The aim is to find the pressure at which the lattice parameter c of CaTi2PbO6 (P4/mmm) comes to 7.820 Å, within 0.003 Å. Calculations with PET-OMat-S in UPET 0.3.1 are used for this. Runs may be made at 0, 1.5, 3 and 4.5 GPa. No other settings are possible.

A first run is made at 0 GPa. It gives 7.866 Å.

It is known that pressure usually shortens the lattice parameters. With the current value too high, this points to 1.5 GPa as the next setting, which gives 7.843 Å.

The last two runs, joined by a straight line, point to about 3.0 GPa. At 3 GPa, the nearest setting available, the result is 7.821 Å.

Since this is within the tolerance, the search is closed, having taken three runs in total.

A summary of the runs, in the sequence in which they were made, is given below.

```
pressure (GPa)  c (Å)
0               7.866
1.5             7.843
3               7.821
```